Calculations with PET-MAD-S 1.6 in UPET 0.3.1 search 10 crystals that contain scandium for a shear modulus of 112 GPa, within 3 GPa. One candidate is calculated at a time.

The volume per atom of every candidate is known from earlier calculations. It is listed in the following table.

<table>
<tr><th>candidate</th><th>structure</th><th>volume per atom (Å³)</th></tr>
<tr><td>Sc4Te2Se</td><td>R-3m</td><td>24.51</td></tr>
<tr><td>YScIn2N4</td><td>R-3m</td><td>12.72</td></tr>
<tr><td>YScAl4N6</td><td>Pm</td><td>10.50</td></tr>
<tr><td>ScAlN2</td><td>P-4m2</td><td>12.37</td></tr>
<tr><td>ScTaAlAs</td><td>Pm</td><td>17.45</td></tr>
<tr><td>Sc2AlN3</td><td>P4/mmm</td><td>10.40</td></tr>
<tr><td>CsRbNaScF6</td><td>P4/nmm</td><td>16.39</td></tr>
<tr><td>Sc2Zr2Al3</td><td>P6/mmm</td><td>20.10</td></tr>
<tr><td>ScAlCu2SeS3</td><td>P1</td><td>20.29</td></tr>
<tr><td>ScF3</td><td>ReO3 type</td><td>16.37</td></tr>
</table>

Earlier results for crystals that contain scandium suggest a rule. A larger volume per atom mostly comes with a lower shear modulus. Candidates were chosen with this in mind. The search begins with Sc2Zr2Al3, which gives 57 GPa. The value is too low. The search moves to a smaller volume per atom. ScF3, with 16.37 Å³, gives 42 GPa. The result for ScF3 goes against the rule of thumb. It lies further from the target. Factors other than the volume per atom matter as well. The search goes on. Since the value is below the target, a candidate with a smaller volume per atom is chosen: Sc2AlN3, at 10.40 Å³. Its result is 177 GPa. From the last two results, a linear estimate gives a volume per atom of about 13.27 Å³. The next candidate is YScIn2N4, with 12.72 Å³. It gives 110 GPa. This crystal is therefore the one sought.